# Screening of crystals that contain potassium for a chosen value of the formation energy

Which of 11 crystals that contain potassium reaches a formation energy of -3.170 eV/atom within 0.090 eV/atom? I address this with PBEsol calculations in Quantum ESPRESSO 7.5, one candidate after another.

The volume per atom of each candidate is known from earlier calculations and is listed in the table below.

| candidate | structure | volume per atom (Å³) |
|---|---|---|
| K3Na2Cl5 | Immm | 26.951 |
| KSrGeO3F | P-6m2 | 18.847 |
| KLaTi2O6 | P4/mmm | 11.774 |
| KNbS3 | Amm2 | 22.923 |
| K3BrCl2 | I4/mmm | 32.019 |
| RbKCu2O4 | Amm2 | 18.273 |
| KSrZrNbO6 | P4_2/mmc | 13.412 |
| KNaH2O2 | Pm | 12.991 |
| K2SnAs2S6 | P-3 | 25.222 |
| CsKMgSe2 | P-4m2 | 33.292 |
| KCaNbSnO6 | F-43m | 12.861 |

Since earlier results for crystals that contain potassium mostly pair a larger volume per atom with a higher formation energy, I use the volume per atom to pick which candidate to try. A first calculation for K2SnAs2S6 yields -0.632 eV/atom. Since the value is too high, the next candidate should have a smaller volume per atom. I take KLaTi2O6 (11.774 Å³), which yields -3.172 eV/atom. I therefore take this crystal as the one I was looking for, since its result meets the target within the tolerance. In total I made two runs.